Target for this search: a band gap of 2.14 eV, within 0.05 eV, among 9 sheets that contain indium. Candidates are calculated in turn with LAK in VASP. Listed here is mean nearest-neighbour distance for the candidates, as found in earlier calculations.

| candidate | mean nearest-neighbour distance (Å) |
|---|---|
| InSbTe2Se | 2.9793 |
| InGe2SbS5 | 2.6900 |
| InSbTe2S | 2.8959 |
| AlInO3 | 1.9793 |
| AlGa2In3Se3S3 | 2.5071 |
| GaInSeS | 2.5244 |
| InTe | 2.8873 |
| InSe | 2.6869 |
| InS | 2.5511 |

Guiding the choice is a rule from earlier results for sheets that contain indium: as mean nearest-neighbour distance rises, band gap mostly falls.

A first calculation on InSbTe2Se yields 0.91 eV.

Since the result is too low, AlGa2In3Se3S3 is chosen next for its smaller mean nearest-neighbour distance of 2.5071 Å, and it gives 2.29 eV.

From the last two results, a straight line points to a mean nearest-neighbour distance of about 2.5584 Å. Closest to that is InS, with 2.5511 Å, which gives 2.16 eV.

With this result the crystal that was looked for has been found.